**Effect of pressure on the lattice parameter c of Cu5W (P6_322)**

This section determines the pressure at which Cu5W (P6_322) has a lattice parameter c of 8.397 Å, within 0.010 Å, using PET-MAD-S 1.6 in UPET. For this search, the permitted settings are 0, 3, 6, 9 and 12 GPa and no others.

The search begins at 0 GPa, which gives 8.497 Å.

Because pressure usually shortens the lattice parameters, a value that is too high calls for a move toward 3 GPa. The run there gives 8.442 Å.

The last two runs, joined by a straight line, point to about 5.5 GPa. Taking the nearest setting, 6 GPa, gives 8.392 Å.

With this, the search is complete after three runs.

The table below gives every run in the order of execution.

```
pressure (GPa)  c (Å)
0               8.497
3               8.442
6               8.392
```